**Finding the thickness of a film with (11-20) faces that gives GaAgBrN (R3m) the wanted ionisation energy**

The question is at which thickness of a film with (11-20) faces the ionisation energy of GaAgBrN (R3m) reaches 6.246 eV, within 0.008 eV. We answer it with PBEsol calculations in the unnamed code. Runs exist for 5, 6.7, 8.3 and 10 Å. Those are the only settings we can pick from.

At 5 Å, the first calculation comes out at 5.519 eV. So the opening run was at the edge of the range, and it gave too low a value. There is no room to go further out, which means every remaining candidate is on one side. We take 6.7 Å next and get 5.766 eV. That went the right way without reaching the target. Going further, to 8.3 Å, gives 6.225 eV. Right direction, not far enough. So we continue to 10 Å and get 6.246 eV. That is within the tolerance, so the search ends here, after four runs.